The task is to find, among 12 crystals that contain phosphorus, a crystal with a maximum zone-centre phonon frequency without LO shift of 940 cm⁻¹ within 20 cm⁻¹. We calculate one candidate after another with PET-OMAD-S, using UPET 0.3.1.

The following table shows the mean nearest-neighbour distance of the candidates, which earlier calculations provide.

| candidate | structure | mean nearest-neighbour distance (Å) |
|---|---|---|
| NbWAsP3 | Cm | 2.43 |
| Al2Ga3InP6 | P3m1 | 2.38 |
| Al6SbAs4P | R3 | 2.44 |
| B5P3N2 | R3m | 1.73 |
| Ga2In2SbP3 | Amm2 | 2.46 |
| Al4Ga2P5N | P3m1 | 2.25 |
| In3Sb3As2P4 | Cm | 2.59 |
| CdRuAsP | R3m | 2.33 |
| Cu3Hg3P4 | P-43m | 2.50 |
| NaLiAsPN4 | I-4 | 1.83 |
| HfGeSn2P4 | Cm | 2.40 |
| TaWMoP3 | P3m1 | 2.46 |

Earlier results for crystals that contain phosphorus show that those with a larger mean nearest-neighbour distance mostly have a lower maximum zone-centre phonon frequency without LO shift. I use this to guide the choice.

For the first candidate, NbWAsP3, we obtain 415 cm⁻¹. With the result below the target, we turn to a smaller mean nearest-neighbour distance. The candidate NaLiAsPN4 has a mean nearest-neighbour distance of 1.83 Å and gives 932 cm⁻¹. The search stops here, after two runs, because this crystal meets the target closely enough.